Mg2ZnO3 (P-3m1): setting the strain normal to the plane by biaxial strain in the (0001) plane

The task is to find the biaxial strain in the (0001) plane at which the strain normal to the plane of Mg2ZnO3 (P-3m1) reaches 1.02 %, within 0.10 %. We answer this with LDA calculations in CP2K 2026.2. The settings we are able to run are -2.4, -1.2, +1.2 and +2.4 %, and no others.

At -2.4 %, our first calculation gives 1.26 %. A value that is too high has to be corrected, and because a crystal that is stretched in a plane usually gets thinner across it, the correction means going to +1.2 %. That run gives -0.63 %. The runs at -2.4 % and +1.2 % bracket the target. We go to -1.2 %, between them, and get 0.62 %. Here the search runs out of settings. 1.02 % lies between what -2.4 % and -1.2 % give, but both results are outside the tolerance. The nearer one comes from -2.4 %, with 1.26 %. A straight line between the two results suggests about -1.9 % as the setting that would reach the target.